# Strain normal to the plane of NiGe (Pnma) as a function of biaxial strain in the (001) plane

Problem: find the biaxial strain in the (001) plane for which the strain normal to the plane of NiGe (Pnma) equals 2.804 % within a tolerance of 0.300 %. Calculations use PBEsol in VASP. Consider only -2, -1, +1 and +2 %, since runs at any other setting are not possible here.

The first run, at +2 %, gives -2.455 %. The value so far is too low. Since a crystal that is stretched in a plane usually gets thinner across it, the next setting is -1 %. It gives 1.346 %. A linear estimate based on the last two runs gives about -2.2 %. At -2 %, the nearest available setting, the result is 2.708 %. The value is accepted. In total, three runs were made.